The search covers 9 films with (11-20) faces that contain selenium. The goal is an ionisation energy of 5.55 eV within 0.04 eV, calculated for each candidate in turn with PBEsol in Quantum ESPRESSO. The table below lists the mean nearest-neighbour distance of each candidate, taken from earlier calculations.

```
candidate         crystal structure    film  mean nearest-neighbour distance (Å)
Zn2CdSe3(11-20)                P3m1   8.2 Å                                 2.43
Cd2SeS(11-20)                  P3m1   6.3 Å                                 2.51
Pb5Se2S3(11-20)                R-3m   8.5 Å                                 2.76
Cd2TeSe(11-20)                  R3m   4.5 Å                                 2.62
Zn5Te3Se2(11-20)                R3m   6.3 Å                                 2.49
Cd5Se2S3(11-20)                 R3m   6.3 Å                                 2.50
Zn2TeSe(11-20)                 P3m1   8.3 Å                                 2.45
Ca3SeS2(11-20)                P-6m2  10.0 Å                                 2.72
MgPbSeS(11-20)                  R3m   8.0 Å                                 2.55
```

Past results for films with (11-20) faces that contain selenium guide the search. In these crystals a larger mean nearest-neighbour distance mostly means a lower ionisation energy.

1. You start with Zn2CdSe3(11-20), which gives 5.71 eV.
2. Too high, so you choose Zn2TeSe(11-20), whose mean nearest-neighbour distance is larger at 2.45 Å. The calculation gives 5.52 eV.

The value is close enough to 5.55 eV, so this crystal is the answer.